Calculations with MACE-MPA-0+D3(BJ) in MACE were made, one candidate at a time, to find which of 13 crystals that contain cadmium had a formation energy of -1.355 eV/atom within 0.050 eV/atom. Known values of the mean atomic mass for the candidates were as follows:

```
candidate           mean atomic mass (u)
Mg3Zn2CdSe6 (P3m1)                  65.8
ZnCdO2 (Pmc2_1)                     52.4
Zn2Ga2CdO6 (R3m)                    43.5
CdO (wurtzite)                      64.2
CdHg3I8 (Pmm2)                     144.1
Nb2ZnCdS7 (C2)                      53.5
MgZnCd2Se4 (Pm)                     78.8
ZnCd3Se2S2 (Cmm2)                   78.1
Mg2Zn3CdO6 (Cm)                     37.8
BeCd3O4 (P3m1)                      51.3
Cd2P3I (C2/c)                       74.1
Zn3Cd5Se8 (Cm)                      86.9
CdHgTeSe (R3m)                     129.9
```

Previous results for crystals that contain cadmium indicated that the formation energy mostly rose with the mean atomic mass, those with a higher mean atomic mass having a higher formation energy. The search followed this.

First, CdHgTeSe was calculated: -0.306 eV/atom. The value was above the target. A lower mean atomic mass was needed, and CdO, at 64.2 u, gave -1.148 eV/atom. From the last two results, a linear estimate placed the target near a mean atomic mass of 48.0 u. The candidate closest to this, BeCd3O4 with 51.3 u, gave -1.347 eV/atom. This was the crystal that was sought, and the search stopped after three runs.